There are 9 chlorine-doped crystals to choose from. We want one whose maximum gap near the Fermi level is 0.798 eV, to within 0.030 eV. The maximum gap near the Fermi level is calculated for each candidate in turn, with tblite at the GFN1-xTB level. We already have distances to the site's neighbours for all candidates from earlier calculations. They are listed below.

```
candidate   crystal structure                                                                defect  mean distance to neighbours (Å)
Ti4TeSe3S4                  –                                     Cl-doped, sheet, cell of 36 atoms                           2.6367
WMoSe2S2                 P3m1  Cl-doped, +1.5% biaxial strain in the (0001) plane, cell of 24 atoms                           2.5307
W4SeS7                     Cm                                            Cl-doped, cell of 24 atoms                           2.5996
W2Mo2SeS7                  Cm                                            Cl-doped, cell of 24 atoms                           2.7292
BN                zinc blende                                            Cl-doped, cell of 32 atoms                           2.0903
PtSeS                       –                                     Cl-doped, sheet, cell of 36 atoms                           2.6388
PtSe2                       –                                     Cl-doped, sheet, cell of 36 atoms                           2.6975
WSeS                    P-6m2                                            Cl-doped, cell of 24 atoms                           2.6057
W2SeS3                  P-6m2                                            Cl-doped, cell of 36 atoms                           2.6439
```

The choice is guided by earlier results for chlorine-doped crystals. They show that a larger distance to the site's neighbours mostly comes with a smaller maximum gap near the Fermi level.

The search begins with Cl-doped W2SeS3, which gives 0.583 eV. Too low. We move to a smaller distance to the site's neighbours and try Cl-doped WSeS (2.6057 Å). The result is 0.781 eV. This is the crystal the search was after. It took two runs to find it.